At which pressure does the mean nearest-neighbour distance of TiAlBi2O6 (P4/mmm) reach 2.0694 Å, within 0.0010 Å? PBE calculations in VASP answer this. Calculations are available only at 0, 1.5, 3 and 6 GPa.

At 0 GPa, the first run yields 2.0743 Å.

The value so far is too high. Since pressure usually brings the atoms closer together, the next run uses 1.5 GPa, which gives 2.0687 Å.

The value falls within the tolerance, and no further runs are needed.